# Searching crystals that contain magnesium for a set band gap

Among 11 crystals that contain magnesium, the aim was a band gap of 2.64 eV to within 0.20 eV. Each candidate was calculated in turn with GLLB-SC in GPAW. The geometries used here came from an earlier relaxation with PBE.

Each candidate's mean atomic mass, known beforehand, is listed here.

```
candidate,mean atomic mass (u)
Mg2Zn3Hg3S8 (P3m1),68.94
MgZnO2 (R-3m),30.42
Mg3ZnO4 (Cmmm),25.29
Mg2Hg2TeSe3 (Cm),101.79
MgZnCd2Te4 (Cm),103.11
MgCdS2 (R-3m),50.21
MgZn2CdSe2S2 (Cmm2),61.19
MgZnO2 (R3m),30.42
MgZn2Cd3Hg2Te8 (C2),119.64
MgH2 (rutile),8.77
MgF2 (Pa-3),20.77
```

We relied on a trend seen earlier for crystals that contain magnesium, where those with a higher mean atomic mass mostly had a smaller band gap.

First, MgZn2Cd3Hg2Te8 was calculated and gave 1.08 eV.

Too low: the next choice was Mg2Hg2TeSe3, whose mean atomic mass was lower at 101.79 u. The result was 1.03 eV.

The step to Mg2Hg2TeSe3 led away from the target, against expectation, so the mean atomic mass did not tell the whole story. The search continued. Since the result was too low, we chose Mg2Zn3Hg3S8, with a lower mean atomic mass of 68.94 u. It gave 1.25 eV.

The result was below the target, so MgZn2CdSe2S2 came next, at a lower mean atomic mass of 61.19 u. It gave 2.73 eV.

That matched the target of 2.64 eV, so the search stopped after four runs.